Calculations with r2SCAN, performed in Quantum ESPRESSO for one candidate at a time, are used to find which of 10 crystals that contain cadmium has a band gap of 4.5 eV to within 0.1 eV. Structural relaxation was carried out beforehand with a different method, PBE+D3(BJ).

For all candidates, the mean atomic mass is available in advance, as shown below.

| candidate | structure | mean atomic mass (u) |
|---|---|---|
| CaCdCl4 | C2/m | 49 |
| CdHgBr2Cl2 | Pm | 91 |
| CdCl2 | P-4m2 | 61 |
| CdS | zinc blende | 72 |
| CdS | rock salt | 72 |
| CdCl2 | CdI2 type | 61 |
| CaMgCd2Cl8 | P2/m | 48 |
| CdCl2 | R-3m | 61 |
| MgCdCl4 | C2/m | 46 |
| CdS | wurtzite | 72 |

For crystals that contain cadmium, earlier results indicate that the band gap is mostly smaller where the mean atomic mass is higher. This trend is used to choose the next candidate.

The first calculation, for CdCl2 (P-4m2), gives 3.3 eV. As the result falls short of the target, the next candidate should have a lower mean atomic mass. CaCdCl4, at 49 u, is chosen and yields 4.3 eV. This is too low, so a crystal with a lower mean atomic mass is taken next. The choice is CaMgCd2Cl8, with a mean atomic mass of 48 u, and it gives 4.3 eV. The value is below the target. A lower mean atomic mass is therefore sought, and MgCdCl4 (46 u) is calculated next, giving 4.4 eV. This result matches the target within the tolerance, so the crystal is the one being looked for. The search required four runs.